Which strain along [11-20] under uniaxial stress gives InAuO2 (R-3m) the volume per atom we want?

At which strain along [11-20] under uniaxial stress does the volume per atom of InAuO2 (R-3m) reach 14.745 Å³, within 0.010 Å³? We answer this with PET-MAD-S 1.6 calculations in UPET 0.3.1. Keep in mind that runs exist for -3, -2, -1 and 0 % only.

Our first run is at 0 %. The result is 14.775 Å³. We move to -1 %, since the value so far is too high and stretching a crystal usually gives it more volume. This run gives 14.701 Å³. The target of 14.745 Å³ sits between the results for -1 % and 0 %, but no setting lies between these two, and neither result is within the tolerance. The closest is 0 %, with 14.775 Å³. A straight line through both results hits the target at about -0.4 %.